Selection of crystals that contain indium by band gap

This search looked among 13 crystals that contain indium for one with a band gap of 1.39 eV, within 0.08 eV. Candidates were calculated one after another using HSE06+D3 in VASP 6.6.1.

Earlier calculations had already given the mean nearest-neighbour distance for every candidate, as shown in the following table.

| candidate | structure | mean nearest-neighbour distance (Å) |
|---|---|---|
| NbInF8 | Amm2 | 1.9670 |
| Mg2In2Te2S3 | P-3m1 | 2.5584 |
| GaInS3 | Cmc2_1 | 2.3255 |
| InTe | R3m | 2.8139 |
| Ga7InTe3Se5 | P3m1 | 2.5207 |
| InSe | R-3m | 2.6418 |
| InSbSe | Pm | 2.6975 |
| InGeTe3 | R-3 | 2.6244 |
| AlIn3Se4 | Cm | 2.5524 |
| In8Se5S3 | Cm | 2.5656 |
| AlIn2Se3 | P1 | 2.4920 |
| In2Se3 | P-3m1 | 2.6933 |
| In2Sb2SeS | Pm | 2.6387 |

Candidates were chosen using a trend seen in earlier results for crystals that contain indium, where a larger mean nearest-neighbour distance mostly came with a smaller band gap. The search started from AlIn3Se4, which gave 1.59 eV. To bring the value down, a larger mean nearest-neighbour distance was needed. In8Se5S3, with a mean nearest-neighbour distance of 2.5656 Å, came next and gave 1.38 eV. This crystal met the target of 1.39 eV and was therefore the one sought.